The search covers 10 crystals that contain indium, with a target shear modulus of 26.80 GPa and a tolerance of 1.00 GPa. Calculations are made with PET-OMat-S in UPET, one candidate at a time.

From previous calculations, the volume per atom is available for each candidate. These values are given below.

| candidate | volume per atom (Å³) |
|---|---|
| Ga2InAs3 (P6_3mc) | 25.8 |
| Y2Al4GaInN8 (C2/m) | 10.8 |
| InCo (CsCl type) | 15.3 |
| Al2In3As4P (Cm) | 26.3 |
| GaIn5Sb6 (Pm) | 35.4 |
| In2BSbAs2 (Imm2) | 25.3 |
| In2Ni6BiSb (Pmm2) | 16.3 |
| Na3In2CoO6 (C2/m) | 11.9 |
| VIn2CS (P-6m2) | 19.3 |
| In3SbP2 (Pm) | 29.5 |

Earlier results for crystals that contain indium show that those with a larger volume per atom mostly have a lower shear modulus. This is used to guide the choice of candidates. A shear modulus of 31.36 GPa is obtained for Al2In3As4P, the first candidate. Too high. A larger volume per atom is chosen next, that of In3SbP2 (29.5 Å³), which yields 26.19 GPa. The crystal sought is thus identified after two runs.